## Search among crystals that contain palladium for a crystal with a specified maximum zone-centre phonon frequency without LO shift

To identify a crystal with a maximum zone-centre phonon frequency without LO shift of 433 cm⁻¹ (tolerance 10 cm⁻¹) among 12 crystals that contain palladium, PET-MAD-S 1.6 calculations were run in UPET 0.3.1 for one candidate at a time. The mean nearest-neighbour distance of each candidate, known from earlier calculations, is listed below.

\begin{tabular}{lrr}
\hline
candidate & structure & mean nearest-neighbour distance (Å) \\
\hline
In2Au2PdSb & P-4m2 & 2.796 \\
LuPdGe & P6\_3mc & 2.665 \\
PdPtSi2 & P2\_1/m & 2.434 \\
Pd2IN & P4\_2 & 2.082 \\
TiAgPdSi & F-43m & 2.693 \\
PdSe2 & Pa-3 & 2.463 \\
GaPd2Sb & Pmn2\_1 & 2.587 \\
AlAg2Pd & F-43m & 2.746 \\
La2Pd2Pb & P4/mbm & 2.961 \\
InAu3Pd4 & P-3m1 & 2.686 \\
LaAl3Pd & I4mm & 2.634 \\
Cs2AuPdF6 & Fm-3m & 2.311 \\
\hline
\end{tabular}

Earlier results for crystals that contain palladium showed that those with a larger mean nearest-neighbour distance mostly had a lower maximum zone-centre phonon frequency without LO shift. This guided the choice of candidates. A first calculation for LuPdGe yielded a maximum zone-centre phonon frequency without LO shift of 201 cm⁻¹. The next candidate, Cs2AuPdF6, was chosen for its smaller mean nearest-neighbour distance of 2.311 Å, because the previous value was too low. It gave 428 cm⁻¹. With this result, the crystal that was looked for had been found.